Question: at which pressure does YMg3Si2 (P6/mmm) reach a volume per atom of 20.36 Å³, to within 0.03 Å³? The answer comes from PET-MAD-S 1.6 calculations run in UPET 0.3.1. We only have calculations at 0, 0.5, 1 and 1.5 GPa, so those are the settings to choose from.

Starting at 1.5 GPa, we get 20.21 Å³.
The value so far is too low. Since pressure lowers the volume per atom, the next setting to try is 0.5 GPa, which gives 20.54 Å³.
From the last two runs, a linear estimate gives roughly 1.05 GPa. The next run is at 1 GPa, the nearest available, and gives 20.37 Å³.
That counts as a match for the target, and the search ends here after three runs.